This search looks for the thickness of a film with (110) faces at which the minimum direct gap of InAgSe2 (I-42d) hits 0.89 eV to within 0.03 eV, using PBE as implemented in the unnamed code. The setup allows runs at 6.6, 8.8, 10.9 and 13.1 Å and at nothing in between.

We start at 8.8 Å and get 1.02 eV.

That is too high, and a single run does not tell us which way to go, so we make a second run at 13.1 Å. It gives 0.75 eV.

With the target bracketed by the runs at 8.8 Å and 13.1 Å, 10.9 Å is the natural next choice. It gives 0.91 eV.

That meets the target of 0.89 eV within the tolerance, so no further runs are needed.